The volume per atom of LaAlO3 (cubic perovskite) as a function of biaxial strain in the (001) plane

The aim here is to find the biaxial strain in the (001) plane that gives LaAlO3 (cubic perovskite) a volume per atom of 10.62 Å³, within 0.02 Å³. I ran the calculations with LDA in GPAW. The available settings are 0, +0.75, +1.5 and +2.25 %. No runs are possible between or beyond these values.

I started at +2.25 %, which gave 10.83 Å³. The current value is too high. Stretching a crystal usually gives it more volume, so I chose +1.5 % as the next setting. It gave 10.73 Å³. Following a straight line through the last two runs leads to about +0.67 %. The nearest available setting, +0.75 %, gave 10.62 Å³. Since this lies within the tolerance, no further runs were needed. The search took three runs in total.